We search 11 films that contain oxygen for a band gap of 3.12 eV, within 0.09 eV. One candidate is calculated at a time, with PBEsol in GPAW 26.7.0.

Below is the mean nearest-neighbour distance for each candidate. These values come from earlier calculations.

| candidate | crystal structure | film | mean nearest-neighbour distance (Å) |
|---|---|---|---|
| CdSnO3(001) | Pnma | 11.0 Å | 2.09 |
| SrO(110) | rock salt | 7.2 Å | 2.37 |
| TiO2(110) | rutile | 9.7 Å | 1.89 |
| GeO2(100) | P4_32_12 | 10.0 Å | 1.77 |
| SiO2(010) | Cc | 4.4 Å | 1.64 |
| Pb2O3(010) | Cmcm | 11.1 Å | 2.22 |
| In2O3(0001) | P3_121 | 4.9 Å | 2.03 |
| AlInO3(100) | C2/m | 12.6 Å | 1.85 |
| Bi2TeO2(101) | I4/mmm | 3.8 Å | 2.30 |
| MgGeO3(100) | C2/m | 5.3 Å | 1.87 |
| NbWO4(100) | P-42_1m | 4.9 Å | 1.91 |

The search relies on a rule for films that contain oxygen. From earlier results, those with a larger mean nearest-neighbour distance mostly show a smaller band gap.

1. We start with MgGeO3(100). It gives 1.88 eV.
2. This is too low. So a crystal with a smaller mean nearest-neighbour distance is next: SiO2(010), with 1.64 Å. It gives 5.45 eV.
3. A straight line through the last two results points to a mean nearest-neighbour distance of about 1.79 Å. So GeO2(100), with 1.77 Å, is next. This gives 3.07 eV.

This is the crystal the search looked for.